# Screening of crystals that contain zirconium by band gap

This search looked among 8 crystals that contain zirconium for one with a band gap of 3.56 eV, within 0.10 eV, calculating one candidate after another with WC in FLEUR MaX-R8.1. Before these calculations, the structures had been relaxed with LDA. The table below lists the known mean atomic mass of each candidate.

```
candidate,structure,mean atomic mass (u)
ZrO2,P2_1/c,41.07
ZrPtSi2,Pmma,85.62
ZrHfN2,P-6m2,74.43
ZrTa3AlC5,R3m,72.11
SrCaZr2O6,Imm2,40.61
ZrGeO3,Amm2,42.37
Ba6ZrSnO2,P4/mmm,106.59
SrZrO3,Amm2,45.37
```

Previous results for crystals that contain zirconium indicated that the band gap mostly fell as the mean atomic mass rose, those with a higher mean atomic mass having a smaller band gap. The search followed this.

The first candidate was ZrPtSi2, with a band gap of 0.00 eV.

The value was below the target. A lower mean atomic mass was needed, and SrCaZr2O6, at 40.61 u, gave 3.75 eV.

From the last two results, a linear estimate placed the target near a mean atomic mass of 42.89 u. The candidate closest to this, ZrGeO3 with 42.37 u, gave 2.38 eV.

Too low, so the search moved to a lower mean atomic mass, choosing ZrO2 at 41.07 u. It gave 3.64 eV.

This was the crystal that was sought, and the search stopped after four runs.